The strain along [100] under uniaxial stress giving Ga2CdS4 (I-4) a transverse strain of 1.08 % (within 0.10 %) is sought. Each run uses PBEsol in GPAW. Runs are available only at -3, -1.5, +1.5 and +3 %.

First run at +1.5 % gives −0.48 %. Because a crystal that is stretched in one direction usually shrinks across it, a value that is too low calls for a step toward −1.5 %. Run at −1.5 %: 0.51 %. A line through the last two results gives about −3.2 %. Nearest setting is −3 %, result 1.04 %. This is within the tolerance around the target of 1.08 %, so the search ends here after three runs.